**Finding the biaxial strain in the (100) plane that gives GeSn (Imm2) a target mean nearest-neighbour distance**

At which biaxial strain in the (100) plane does the mean nearest-neighbour distance of GeSn (Imm2) come to 2.6089 Å, within 0.0020 Å? Calculations with PET-MAD-S 1.6 in UPET answer the question. A run is possible at -1.2, 0, +1.2 and +2.4 %, and at no setting in between or beyond.

At 0 %, the first calculation yields 2.6250 Å.

Because the value is too high and stretching a crystal usually moves its atoms apart, the search chooses −1.2 % next. That run returns 2.6092 Å.

The result is close enough to the target, and no further run is needed.